Target: a mean nearest-neighbour distance of 2.482 Å, within 0.030 Å. Candidates: 11 crystals of three elements. I calculate them one by one with GFN1-xTB, in tblite. Each candidate with its known mean atomic mass:

```
candidate	structure	mean atomic mass (u)
ScGa5N6	Cm	39.80
Al4GaP5	I-4m2	33.25
B5P3N2	Imm2	17.50
In3AsP2	P3m1	80.22
Si2GeC5	Cm	23.61
Ga7InAs8	P3m1	75.14
Ga3BiN4	Pm	59.27
Al3BP4	Amm2	26.96
Si3Ge4Sn	Pm	61.69
Ga3InP4	P3m1	55.99
TiSeS	Cm	52.97
```

Previous results for crystals of three elements link mean atomic mass and mean nearest-neighbour distance. Those with a higher mean atomic mass mostly have a larger mean nearest-neighbour distance, and I choose on that basis.

1. The first calculation, for Al4GaP5, gives 2.406 Å.
2. Below target. The next choice is TiSeS, with a higher mean atomic mass of 52.97 u, giving 2.383 Å.
3. Against expectation, TiSeS ends up further from the target. Other things besides the mean atomic mass matter. I carry on. Since that is too low, we pick a crystal with a higher mean atomic mass, namely Si3Ge4Sn at 61.69 u. It gives 2.467 Å.

That matches 2.482 Å, so the search ends here.